The task is to find the strain along [001] under uniaxial stress that gives NbCrN2 (Pmm2) a volume per atom of 9.76 Å³ within 0.01 Å³. Each run is a PBE calculation in SIESTA. We can run the calculations at -1.2, 0, +1.2 and +2.4 % and at no other setting.

A first calculation at 0 % returns 9.61 Å³. So far the value is too low. The next setting follows from the fact that stretching a crystal usually gives it more volume, which points to +1.2 %. Its result is 9.68 Å³. A linear estimate from the last two points puts the target near +2.6 %. The closest setting that can be run is +2.4 %, and it gives 9.76 Å³. That result is within the tolerance of the target, which ends the search.